At what share of W replaced by Nb does the density of W4TeSe4S3 (Cm) come to 6.6 g/cm³, within a tolerance of 0.2 g/cm³? This is settled by calculations at the LDA level in SIESTA. Calculations are, however, available only at 0, 25, 50, 75 and 100 %, so the answer must be drawn from these settings alone.

Starting at 25 %, one obtains 8.3 g/cm³. This is too high, and a single run does not show in which direction to proceed, so a second run is made at 50 %. It gives 7.5 g/cm³. Drawing a straight line through the two most recent results, one expects the target at roughly 78 %. At 75 %, the nearest available setting, the value is 6.7 g/cm³. As this is within the tolerance of the target, the search is complete, having required three runs in all.